At what biaxial strain in the (0001) plane does SiPbN2 (P3m1) reach a strain normal to the plane of 0.12 %, within 0.01 %? Calculations with r2SCAN+rVV10 in the unnamed code can answer that, as follows. The set of settings is fixed at -1, -0.5, +0.5 and +1 %, and runs outside that set are not possible.

I started at -0.5 %, which gives 0.06 %.

So far the result is too low, and because a crystal that is stretched in a plane usually gets thinner across it, the search moves to -1 %. That run gives 0.12 %. That falls within the tolerance around the target, which ends the search.